Calculations with PBEsol in Quantum ESPRESSO are used to track down the biaxial strain in the (0001) plane at which the mean nearest-neighbour distance of Ti5C2N3 (R-3m) comes to 2.119 Å, allowing a margin of 0.002 Å. Runs are available at -2, -1, 0, +1 and +2 % and at no other settings.

Starting at 0 %, the calculation returns 2.108 Å. It is known that stretching a crystal usually moves its atoms apart. Since the value found so far is too low, the search shifts accordingly to +1 %, where the result is 2.118 Å. This result is close enough to the target of 2.119 Å, and the search stops.